### Screening films with (11-20) faces for a wanted electron affinity

Among 15 films with (11-20) faces, the goal is an electron affinity of 1.24 eV, within 0.06 eV. Candidates are calculated individually with r2SCAN+D4 using VASP. Before these calculations, the structures had been relaxed with a different method, PBE.

For each candidate we already have the band gap from earlier calculations:

```
candidate,crystal structure,film,band gap (eV)
Al8BiSbAs4P2(11-20),–,"8 Å, Bi at the surface",1.169
HgCdSe2(11-20),P3m1,4.4 Å,2.013
MgCd2Te3(11-20),P3m1,4.7 Å,2.624
Ga3Sb2As(11-20),P3m1,8.6 Å,0.898
Ga2InSb2As(11-20),P3m1,6.6 Å,0.529
Li2Ga2TeSe3(11-20),–,"8 Å, Te at the surface",1.594
GaInAsP(11-20),P3m1,6.2 Å,1.312
Al4SbAs2P(11-20),–,"8 Å, Sb at the surface",1.220
LiCl(11-20),wurtzite,9.8 Å,6.643
LiGaSe2(11-20),–,"8 Å, Se at the surface",1.719
Si3C(11-20),P3m1,6.8 Å,0.328
GaInSb2(11-20),P3m1,6.8 Å,0.741
Cd5Se2S3(11-20),R-3m,4.0 Å,1.391
Mg3ZnO4(11-20),P3m1,6.6 Å,2.842
Cd2SeS(11-20),P3m1,8.6 Å,2.080
```

In films with (11-20) faces, the band gap and electron affinity have tended to move in opposite directions in earlier results: a larger band gap mostly means a smaller electron affinity. That guides the search.

First up is MgCd2Te3(11-20), and its electron affinity is 3.22 eV. The value is above the target. A crystal with a larger band gap is needed, so I took LiCl(11-20) (band gap of 6.643 eV), and it gives 1.28 eV. With this result the crystal counts as a match for 1.24 eV, and no further candidates need to be checked.